For Ti5C2N3 (C2/m), we want to find the biaxial strain in the (001) plane at which the volume per atom comes to 9.99 Å³, within 0.01 Å³. We answer this with calculations using r2SCAN in VASP 6.6.1. To answer this, we work with a short list of settings: 0, +0.5, +1 and +1.5 %. No other settings can be used for the runs.

The first run, at 0 %, gives 9.77 Å³. The value so far is too low. We know that stretching a crystal usually gives it more volume, so the next setting should lie on the side this points to. We try +0.5 %, which gives 9.84 Å³. A linear estimate from the last two runs puts the target at about +1.57 %. The nearest setting we can use is +1.5 %, which gives 9.99 Å³. We have reached 9.99 Å³ within the tolerance, and the search ends here.